We are looking among 12 crystals of space group P3m1 for one with an effective hole mass of 0.556 mₑ, to within 0.040 mₑ. Each candidate is calculated separately with LDA (VWN) in FLEUR MaX-R8.1. We did not relax the structures again here. They come from an earlier relaxation with PBE+D3(BJ).

From earlier calculations we already know the minimum direct gap of every candidate. Here they are:

<table>
<tr><th>candidate</th><th>minimum direct gap (eV)</th></tr>
<tr><td>PtSnS4</td><td>1.4</td></tr>
<tr><td>Zr2SeS3</td><td>0.9</td></tr>
<tr><td>Ga3InSeS3</td><td>0.9</td></tr>
<tr><td>Sn3SeS5</td><td>1.0</td></tr>
<tr><td>SiSeS</td><td>1.3</td></tr>
<tr><td>Be2PI</td><td>2.7</td></tr>
<tr><td>ZrSeS</td><td>1.1</td></tr>
<tr><td>Ga4Te3S</td><td>0.5</td></tr>
<tr><td>Mo2TeSe3</td><td>1.1</td></tr>
<tr><td>CaClF</td><td>4.8</td></tr>
<tr><td>Hf3Se2S4</td><td>1.2</td></tr>
<tr><td>ZrSnSe2S2</td><td>1.0</td></tr>
</table>

A useful guide for crystals of space group P3m1: in earlier results, a larger minimum direct gap mostly came with a larger effective hole mass. We choose candidates with this in mind.

We start with ZrSeS, which gives 0.341 mₑ. To bring the value up we choose a larger minimum direct gap: PtSnS4 has 1.4 eV and gives 1.069 mₑ. The linear estimate says a minimum direct gap of about 1.2 eV. We pick Hf3Se2S4, whose minimum direct gap of 1.2 eV is the closest available, and obtain 0.278 mₑ. Too low. The next candidate is SiSeS, with a larger minimum direct gap of 1.3 eV, and it gives 0.519 mₑ. SiSeS meets the target with 0.519 mₑ, after four runs.